## A crystal with a specified maximum zone-centre phonon frequency without LO shift from among crystals that contain indium

Among 10 crystals that contain indium, we searched for one with a maximum zone-centre phonon frequency without LO shift of 694.05 cm⁻¹, within 20.00 cm⁻¹, calculating one candidate at a time with MACE at the MACE-MPA-0 level.

The volume per atom of each candidate is known from earlier calculations and is listed in the following table.

```
candidate,volume per atom (Å³)
InTl2CuCl6 (P-3m1),29.024
Sc6In2O (Fm-3m),20.434
InAg2Sb (Pmma),24.366
ScNb2InO8 (P2),12.347
InAlN2 (Pmn2_1),13.024
In3Ag3SnSb (Pmm2),24.334
KInS2 (I4/mcm),26.797
Ga3InSb4 (R3m),31.368
Al2GaInS6 (Cm),20.727
AlInO3 (I4/mcm),10.219
```

The choice among the candidates is guided by earlier results for crystals that contain indium, in which a larger volume per atom mostly came with a lower maximum zone-centre phonon frequency without LO shift.

A first calculation for ScNb2InO8 gives 774.68 cm⁻¹.

Being too high, this led us to a candidate with a larger volume per atom, namely InAlN2 (13.024 Å³), for which the calculation gives 702.50 cm⁻¹.

The search therefore ends with this crystal, which is the one that was sought.